Among 13 films that contain nitrogen, one with a minimum direct gap of 3.8 eV to within 0.1 eV is sought. Candidates are calculated one after another, using r2SCAN in VASP. Earlier calculations give the following values of mean nearest-neighbour distance for the candidates.

| candidate | crystal structure | film | mean nearest-neighbour distance (Å) |
|---|---|---|---|
| NaNO2(100) | Imm2 | 8.9 Å | 1.5440 |
| BN(110) | zinc blende | 7.7 Å | 1.5111 |
| ScAlN2(11-20) | R3m | 6.6 Å | 1.8939 |
| GeSnN2(010) | Ima2 | 3.8 Å | 1.8618 |
| In3AsPN(010) | Cm | 8.1 Å | 2.2754 |
| ScN(110) | zinc blende | 5.1 Å | 2.0429 |
| AlGaAsN(11-20) | R3m | 5.4 Å | 1.9986 |
| Al2Ga3SbAs3N3(10-10) | P31m | 5.1 Å | 2.0782 |
| AlGaPN(11-20) | P3m1 | 8.7 Å | 1.9953 |
| Ge2SnN4(010) | P2_1/m | 4.8 Å | 1.8286 |
| Mg2TaN3(010) | C2/m | 13.9 Å | 2.0753 |
| NbN(110) | I4_1md | 5.1 Å | 2.1149 |
| AlBN2(11-20) | R3m | 4.3 Å | 1.5697 |

Earlier results for films that contain nitrogen show that those with a larger mean nearest-neighbour distance mostly have a smaller minimum direct gap. This guides the choice of candidates. AlGaAsN(11-20) is calculated first. Its minimum direct gap is 1.0 eV. This is below the target, so a crystal with a smaller mean nearest-neighbour distance is taken next: NaNO2(100), with a mean nearest-neighbour distance of 1.5440 Å. It gives 2.8 eV. With the value too low, the next choice is BN(110), whose mean nearest-neighbour distance of 1.5111 Å is smaller. The calculation gives 3.7 eV. This lies within the tolerance, which identifies this crystal as the one sought.